Target: volume per atom equal to 27.7 Å³ within 0.4 Å³, among 9 crystals that contain chlorine. Method PBE, code VASP 6.6.1, one candidate per run. Known beforehand for each candidate is its mean atomic mass:

| candidate | structure | mean atomic mass (u) |
|---|---|---|
| Na2Ti3Cl8 | R-3m | 36 |
| KAs4ClO6 | P6/mmm | 39 |
| NaLiCl2O8 | Amm2 | 19 |
| Mg2BiCl | R3m | 73 |
| KMoAsCl2 | P-6m2 | 56 |
| Na3ICl2 | P-3m1 | 44 |
| LiAgCl2 | P3m1 | 46 |
| CsRb3Br2Cl2 | I4/mmm | 78 |
| CeClO | P4/nmm | 64 |

In crystals that contain chlorine, the mean atomic mass and volume per atom have mostly moved together in earlier results: a higher mean atomic mass, a larger volume per atom. That is used to pick the next candidate.

The calculated volume per atom of CsRb3Br2Cl2, the first candidate, is 42.4 Å³. Since the value is too high, a lower mean atomic mass is needed. Na3ICl2, with 44 u, gives 26.7 Å³. From a straight-line estimate the target should lie at a mean atomic mass of about 46 u. Next is LiAgCl2 (46 u), giving 24.3 Å³. For LiAgCl2 the value moved away from the target. The tendency with mean atomic mass does not hold here. Since the value is too low, a higher mean atomic mass is needed. KMoAsCl2, with 56 u, gives 27.6 Å³. This crystal meets the target within the tolerance. Total: four runs.